This entry finds the biaxial strain in the (0001) plane at which the volume per atom of SiGeSn2 (P3m1) reaches 28.20 Å³, within 0.04 Å³. Calculations with GFN1-xTB in tblite 0.8.0 supply each value. Runs are possible at -0.75, 0, +0.75 and +1.5 % only.

The initial setting is 0 %, and the result is 27.95 Å³.

The value so far is too low. Since stretching a crystal usually gives it more volume, the search moves to +0.75 %, which gives 28.20 Å³.

This lies within the tolerance, so the search stops here.